## Selection of crystals of space group P4mm by shear modulus

Among 10 crystals of space group P4mm, one is sought whose shear modulus equals 106.6 GPa, to within 2.0 GPa. Candidates are calculated one after another with PET-OMat-S, using UPET.

The mean nearest-neighbour distances of the candidates are known from previous calculations and are given below.

| candidate | mean nearest-neighbour distance (Å) |
|---|---|
| Hf2Ge2PI | 2.7511 |
| TaAlNiRu | 2.6158 |
| Al3FeNi3Ag | 2.4896 |
| Ta3V3N4 | 2.0990 |
| TiNbCoRu | 2.6320 |
| HfTiAg3 | 2.8590 |
| NbAlCoNi | 2.5141 |
| Hf2CrMoN4 | 2.1359 |
| VAlCoCu | 2.4950 |
| VCr2WN2 | 2.0196 |

For crystals of space group P4mm, the shear modulus has been found in most cases to decrease as the mean nearest-neighbour distance increases, which informs the selection of the next candidate.

The initial candidate, HfTiAg3, gives a value of 37.3 GPa. This result is too low, so a crystal with a smaller mean nearest-neighbour distance is taken next: Hf2CrMoN4, whose mean nearest-neighbour distance is 2.1359 Å. It gives 106.9 GPa. With 106.9 GPa, Hf2CrMoN4 satisfies the target of 106.6 GPa, after two runs.